Among 13 crystals of two elements, I looked for one with a Young's modulus of 175 GPa within 10 GPa, calculating the Young's modulus with r2SCAN in VASP for one candidate at a time.

Earlier calculations provide the volume per atom for each of the candidates. These values are collected in the table below.

| candidate | volume per atom (Å³) |
|---|---|
| Ag2Te (Cmce) | 23.878 |
| Au3Pt (Cu3Au type) | 16.960 |
| HgSe (P3_221) | 27.844 |
| GaP (P4_2/mnm) | 21.334 |
| AlN (R3m) | 10.403 |
| HfB (rock salt) | 14.031 |
| YHg (R-3m) | 27.854 |
| WN2 (P6_3/mmc) | 9.508 |
| SiGe (R-3m) | 21.420 |
| In2Pd (antifluorite) | 21.879 |
| MgTe (zinc blende) | 33.706 |
| GeSn (Pmma) | 28.854 |
| BaHg (CsCl type) | 35.903 |

Among crystals of two elements, a larger volume per atom has in earlier calculations mostly gone together with a lower Young's modulus, and I relied on this to choose the next candidate.

The first candidate was Au3Pt, for which I obtained a Young's modulus of 57 GPa.

The result lies below the target, which calls for a smaller volume per atom. I took AlN, at 10.403 Å³, and its calculation gave 333 GPa.

Drawing a straight line through the two most recent points, I expect the target at a volume per atom of roughly 14.157 Å³. I therefore calculated HfB, whose volume per atom of 14.031 Å³ is the closest left, and obtained 239 GPa.

The search did not yield a crystal with the target value of 175 GPa. From the trend in my results and the rule I followed, the volume per atom of such a crystal should lie between 14.031 Å³ and 16.960 Å³, but no candidate that I have not yet computed falls there. The closest was HfB, with 239 GPa.